Among 10 crystals of space group R3, I searched for a minimum direct gap of 5.9 eV within 0.2 eV, running PBE0@PBE in GPAW for one candidate at a time. All calculations use structures relaxed previously with PBE.

The table lists the candidates and their mean atomic mass, which is known in advance.

```
candidate   mean atomic mass (u)
Ga2InN3                    49.38
Ge3Sn3N8                   49.01
Al3GaO6                    24.67
KLiTa2O6                   50.39
Ta2AgHO6                   56.68
AlGa5As6                   68.76
NaLiTaNbO6                 39.98
NaLiNb2O6                  31.17
LiTaNbAgO6                 48.47
TaNbH2O6                   37.19
```

For crystals of space group R3, previous results show a trend: higher mean atomic mass, mostly smaller minimum direct gap. The choice of candidates follows it. Starting with Al3GaO6, the minimum direct gap comes out as 7.1 eV. That is above target. Next is NaLiNb2O6, with a higher mean atomic mass of 31.17 u. Result: 5.9 eV. This crystal meets the target within the tolerance. Total: two runs.